Among 11 crystals of space group I-42d, one is sought with a band gap of 3.8 eV, within 0.2 eV. Since each band gap must be calculated with LDA in the unnamed code, the candidates are taken one by one. The candidates and their known mean atomic mass are as follows.

| candidate | mean atomic mass (u) |
|---|---|
| ZnCl2 | 45.4 |
| GeS2 | 45.6 |
| SiO2 | 20.0 |
| PbO2 | 79.7 |
| SnO2 | 50.2 |
| CO2 | 14.7 |
| GeSe2 | 76.9 |
| SiN2 | 18.7 |
| ZnGeP2 | 50.0 |
| ZnSiAs2 | 60.8 |
| ZnSnP2 | 61.5 |

In earlier results for crystals of space group I-42d, the mean atomic mass and the band gap mostly move in opposite directions: a higher mean atomic mass goes with a smaller band gap. This is used to select the next candidate. The first candidate is PbO2, and its band gap comes out as 0.3 eV. Since the value lies below the target, GeS2 follows, with its lower mean atomic mass of 45.6 u. It yields 2.1 eV. The result falls short of the target. The next candidate therefore has a lower mean atomic mass: SiO2 (20.0 u), which gives 5.8 eV. The result exceeds the target. The next candidate therefore has a higher mean atomic mass: ZnCl2 (45.4 u), which gives 3.8 eV. Since this is within the tolerance, this crystal is the one that was looked for.